In this part we want to find which of 14 crystals that contain cobalt has a maximum zone-centre phonon frequency without LO shift of 332.3 cm⁻¹, within 6.0 cm⁻¹. The maximum zone-centre phonon frequency without LO shift is calculated for one candidate at a time with PBE in VASP.

To guide the search, the table shows the known mean atomic mass of each candidate.

| candidate | structure | mean atomic mass (u) |
|---|---|---|
| CoMoSi2 | P4/mmm | 52.76 |
| Zr2Co2SbP | R3m | 75.51 |
| TaCo3 | Cu3Au type | 89.44 |
| FeCo3 | Cu3Au type | 58.16 |
| Fe2CoNi | P4/mmm | 57.33 |
| CoAuSi2 | Pmc2_1 | 78.02 |
| AlCo | CsCl type | 42.96 |
| CoCu2 | CdI2 type | 62.01 |
| AlCoAgRu | F-43m | 73.71 |
| MgFeCo2 | Heusler | 49.50 |
| MnAlCoSi | F-43m | 42.23 |
| FeCo2Pt | Heusler | 92.20 |
| MnCoPdPt | P4mm | 103.84 |
| Co3Ru | Cu3Au type | 69.47 |

Previous results for crystals that contain cobalt suggest that the mean atomic mass and the maximum zone-centre phonon frequency without LO shift tend to move in opposite directions: a higher mean atomic mass mostly means a lower maximum zone-centre phonon frequency without LO shift. We let this guide our choice. The first candidate is Fe2CoNi, and its maximum zone-centre phonon frequency without LO shift comes out as 249.4 cm⁻¹. The result is too low. MnAlCoSi, with a mean atomic mass of 42.23 u, is a candidate with a lower mean atomic mass, and it gives 366.9 cm⁻¹. Following a straight line through the last two points, the target should be at a mean atomic mass of roughly 46.68 u. MgFeCo2 (49.50 u) is the closest remaining candidate, and it gives 354.1 cm⁻¹. This is too high, so next we tried a crystal with a higher mean atomic mass: CoMoSi2, whose mean atomic mass is 52.76 u. It gives 332.8 cm⁻¹. This meets the target: CoMoSi2 gives 332.8 cm⁻¹, which is close enough to 332.3 cm⁻¹. We needed four runs in total.